Which of 16 crystals that contain silicon has a maximum zone-centre phonon frequency without LO shift of 467.9 cm⁻¹, within 40.0 cm⁻¹? To answer this, the candidates are calculated one at a time with SevenNet-l3i5 in SevenNet.

The candidates and their known values of mean atomic mass are shown below.

```
candidate      structure  mean atomic mass (u)
SiC3O8                C2                  16.0
RbAlSiO4            P6_3                  29.2
TaCoSi      half-Heusler                  89.3
WMoSi3Ge            Amm2                  72.8
SnSiO4            C222_1                  35.1
VGaSi2O8           I-4m2                  25.4
SiCO4              F-43m                  17.3
CoNiSiGe          P2_1/m                  54.6
CoNiSiGe            Pmm2                  54.6
NaYSi2O6          P4/mmm                  26.4
Sr6SiGeO2         P4/mmm                  65.8
Co3PtSi4              R3                  60.5
PtRu3SiGe3            Pm                  93.0
TiTaWSi6              P2                  64.6
NaLaSi2O6         P4/mmm                  31.4
Zr2V2SiGe           P4mm                  64.2
```

Among crystals that contain silicon, the mean atomic mass and the maximum zone-centre phonon frequency without LO shift mostly move in opposite directions. So a higher mean atomic mass points to a lower maximum zone-centre phonon frequency without LO shift. This guides the next choice.

The search begins with PtRu3SiGe3, which gives 350.5 cm⁻¹.

This is too low. So the next candidate should have a lower mean atomic mass. It is WMoSi3Ge, with a mean atomic mass of 72.8 u. It gives 455.0 cm⁻¹.

This crystal fits. Two runs were made in all.